The task: find the pressure at which VMnSbAs (P3m1) has a maximum atomic spin moment of 2.684 μB, give or take 0.020 μB. Calculations with PBEsol, run in VASP 6.6.1, will answer it. In this tutorial, the only settings we can run are 0, 2, 4 and 6 GPa.

As a first run, we take 0 GPa. This gives 2.742 μB. At this point the search has one direction open: the first run used an end setting and its value was too high. So 2 GPa is next, and it gives 2.643 μB. At the end we have to accept that no setting fits. The target, 2.684 μB, falls between the results for the neighbouring settings 0 GPa and 2 GPa, and neither is within the tolerance. Closest is 2 GPa, at 2.643 μB. If we join the two results with a straight line, it crosses the target at about 1.2 GPa.